The goal is a shortest interatomic distance of 2.325 Å for Si (diamond), give or take 0.002 Å. The question is what biaxial strain in the plane normal to [001] gets there. We use LDA calculations in the unnamed plane-wave code to find out. Runs were possible at a fixed set of settings only. These were -2.5, -1.5, 0, +1, +1.5 and +2.5 %.

At 0 %, the calculation gives 2.339 Å. The search tries -2.5 % next and gets 2.316 Å. The reason for this choice is simple. The value was too high, and stretching a crystal usually moves its atoms apart. Draw a straight line through the last two points. It reaches the target near -1.52 %. At -1.5 %, the nearest option, the result is 2.325 Å. That is within the tolerance, and the search ends.